In this protocol the biaxial strain in the (0001) plane is varied until the strain normal to the plane of MoS2 (P6_3/mmc), calculated with PBE+D3(BJ) in VASP 6.6.1, matches -0.3 % within 0.1 %. Within the present set of calculations, the setting can take only the values -2, -1, +1 and +2 %, and values in between are not accessible.

The search opens with a run at -2 %, which gives 0.7 %. As the current result is too high and a crystal that is stretched in a plane usually gets thinner across it, the search continues on the side this indicates, with -1 %. That run gives 0.3 %. A linear estimate based on the two latest runs puts the target near +0.5 %. Running at +1 %, the nearest available setting, we obtain -0.3 %. With this value inside the tolerance, the search is complete after three runs.